The search looks for the biaxial strain in the (010) plane that brings the mean nearest-neighbour distance of AlIn3AsP3 (Cm) to 2.481 Å within 0.002 Å, using r2SCAN calculations in the unnamed plane-wave code. Runs are possible only at -1.2, 0, +1.2 and +2.4 %.

A first run at 0 % yields 2.456 Å. The value is too low, and stretching a crystal usually moves its atoms apart. The next setting is therefore +2.4 %, with a result of 2.480 Å. The result lies within the tolerance of the target, and the search stops after two runs.